This section determines, by PBE+D3(BJ) calculations in VASP 6.6.1, the biaxial strain in the (0001) plane for which the in-plane stress of WMo3Se3S5 (P3m1) is 2.4 GPa, within 0.4 GPa. The admissible settings for a run are limited to -1.6, -0.8, +0.8 and +1.6 %.

The search begins at -1.6 %, where the result is -4.5 GPa.

At this stage the result was too low. It is known that more stretching needs more tensile stress. Accordingly, the search moved to +0.8 %, where the calculated value was 2.1 GPa.

As this is within the tolerance of the target value, no further runs were made. The search required two runs.